# Looking for a target minimum direct gap among films with (010) faces

We are looking for a crystal among 10 films with (010) faces with a minimum direct gap of 1.2 eV, give or take 0.1 eV. Each candidate is calculated in turn with PBEsol in VASP 6.6.1.

For each candidate, the mean nearest-neighbour distance is already known from earlier calculations:

\begin{tabular}{lrrr}
\hline
candidate & crystal structure & film & mean nearest-neighbour distance (Å) \\
\hline
LuTaO4(010) & P2/c & 16.2 Å & 1.96 \\
HfTiO4(010) & P2\_12\_12 & 10.1 Å & 1.89 \\
TaAlO4(010) & Pbcn & 11.3 Å & 1.84 \\
BiSbTe2S(010) & Cm & 4.2 Å & 2.64 \\
AlGa2N3(010) & Imm2 & 14.2 Å & 1.89 \\
Sc3In2N5(010) & Immm & 6.8 Å & 2.22 \\
Sc4AlN5(010) & Immm & 6.7 Å & 2.15 \\
GeSnS2(010) & Cm & 5.9 Å & 2.43 \\
Cu2SiSeS2(010) & Imm2 & 22.0 Å & 2.19 \\
Ga5As3P2(010) & Cm & 3.9 Å & 2.34 \\
\hline
\end{tabular}

Among films with (010) faces, a larger mean nearest-neighbour distance has mostly gone together with a smaller minimum direct gap in earlier results, which helps guide the choice here.

The first candidate, LuTaO4(010), gives 4.1 eV.

To bring the value down, we choose a crystal with a larger mean nearest-neighbour distance, namely BiSbTe2S(010) (2.64 Å). The result is 1.2 eV.

The result falls inside the tolerance, so this crystal is the one we were after.